Here is how I searched 8 crystals of space group I-4m2 for a minimum direct gap of 2.5 eV, to within 0.1 eV. Each candidate was calculated separately with AM05 in Quantum ESPRESSO. Earlier calculations give the formation energy for each candidate, as follows:

```json
[
  {"candidate": "In3AsP2", "formation energy (eV/atom)": -0.208},
  {"candidate": "In2BP3", "formation energy (eV/atom)": 0.060},
  {"candidate": "YTaO4", "formation energy (eV/atom)": -3.159},
  {"candidate": "CaZn2O3", "formation energy (eV/atom)": -1.793},
  {"candidate": "TaAlO4", "formation energy (eV/atom)": -2.807},
  {"candidate": "B3PN2", "formation energy (eV/atom)": -0.543},
  {"candidate": "ScTaO4", "formation energy (eV/atom)": -3.147},
  {"candidate": "MgZn2O3", "formation energy (eV/atom)": -1.761}
]
```

Earlier results for crystals of space group I-4m2 show that those with a higher formation energy mostly have a smaller minimum direct gap, so I used that to guide my choice.

For CaZn2O3, my first calculation, I got 1.6 eV. That was too low. I tried TaAlO4 next, with a formation energy of -2.807 eV/atom, which is lower, and found 2.5 eV. So this is the crystal I was looking for, and I stopped after two runs.